There are 11 films that contain magnesium to choose from. The aim is a band gap of 0.493 eV, within 0.070 eV. Candidates are calculated one after the other with PBEsol in the unnamed plane-wave code.

The table below gives the mean nearest-neighbour distance for each candidate. These values come from earlier calculations.

```
candidate          crystal structure                    film  mean nearest-neighbour distance (Å)
MgTiO3(0001)                     R-3                   4.6 Å                               1.8985
MgTi(110)                  CsCl type                  14.1 Å                               2.7652
Mg2TaN3(010)                    C2/m                   9.2 Å                               2.0466
MgZnSe2(10-10)                  R-3m                   4.4 Å                               2.4557
Li4MgHg2Ge(11-20)                R3m                   9.1 Å                               2.6965
Mg2ZnCdO4(11-20)                P3m1                   5.0 Å                               1.9383
MgAl2Cu2(010)                      –  9 Å, Mg at the surface                               2.5444
MgZn2Hg2Te5(100)               I-4m2                   4.5 Å                               2.6403
Mg3P2(11-20)                   P-3m1                  10.3 Å                               2.5527
NaMgAs(101)                   P4/nmm                  11.2 Å                               2.7450
Mg2TaPt3(110)                 P4/mmm                   8.1 Å                               2.7020
```

Earlier results for films that contain magnesium help here. In them, mean nearest-neighbour distance and band gap mostly move in opposite directions. The choice of candidate follows from this.

The search begins with Mg2ZnCdO4(11-20), which gives 1.838 eV.

This is above the target. A larger mean nearest-neighbour distance should help. MgZnSe2(10-10) has a mean nearest-neighbour distance of 2.4557 Å, and its result is 0.000 eV.

The value is too low. We therefore choose a crystal with a smaller mean nearest-neighbour distance. That crystal is Mg2TaN3(010), with 2.0466 Å. It gives 0.536 eV.

With 0.536 eV, Mg2TaN3(010) lies within the tolerance. The search ends after three runs.